Target: bulk modulus of 293 GPa for TiIr3 (Cu3Au type), within 10 GPa. Setting to vary: share of Ir replaced by Zn. Calculations with PET-OMAD-S in UPET 0.3.1. We can compute at 0, 33.3, 83.3 and 100 % and at no other settings.

First calculation at 33.3 % gives 230 GPa. Value too low so far. Direction unknown, so tried 100 %. Got 92 GPa. A line through the last two points hits the target near 3 %. Closest option is 0 %. Got 295 GPa. This is within the tolerance of the target. The search ends.